The question taken up next concerns Ti3Mo2C2N3 (R3m): which pressure gives it a mean nearest-neighbour distance of 2.0817 Å, to within 0.0020 Å? It is settled by calculations with PBEsol in VASP 6.6.1. Calculations are available at 0, 4, 8, 12 and 16 GPa and at no other settings.

We begin at 0 GPa, where the calculation yields 2.1117 Å. So far the result is too high. It is known that pressure usually brings the atoms closer together, and this points the search toward 8 GPa. The value there is 2.0957 Å.

The linear estimate from the last two runs is about 15.0 GPa, and the nearest available setting, 16 GPa, yields 2.0812 Å. That is close enough to the target of 2.0817 Å, so no further run is needed.